Among 14 crystals that contain nitrogen, we look for a band gap of 4.64 eV. Anything within 0.10 eV will do. The band gap comes from BLYP calculations in SIESTA, done for one candidate after another. We already know the mean atomic mass for every candidate. Here it is:

```
candidate	structure	mean atomic mass (u)
MgZnSi2N4	Pc	25.2
Al2PN	P3m1	24.7
AlN	NiAs type	20.5
Ta6CN2	P-31m	125.1
TaW3N4	Amm2	98.6
Mg3ZnSi4N8	P1	22.7
Nb6CN2	P-31m	66.4
Sc4AlInN6	C2/m	33.8
W2MoN3	Amm2	84.3
AlN	zinc blende	20.5
Ca3LiMgB3N6	R-3m	19.1
MgTiN2	P3m1	25.0
ScN	zinc blende	29.5
Ta2Nb3VN6	P3	64.6
```

For crystals that contain nitrogen, past results show a trend. When the mean atomic mass is higher, the band gap is mostly smaller. We let this guide the search.

The first candidate is Mg3ZnSi4N8. Its band gap comes out at 3.62 eV. To bring the value up, the next candidate has a lower mean atomic mass: AlN (NiAs type) (20.5 u). The result is 4.58 eV. This crystal meets the target, 4.64 eV, and we stop after two runs.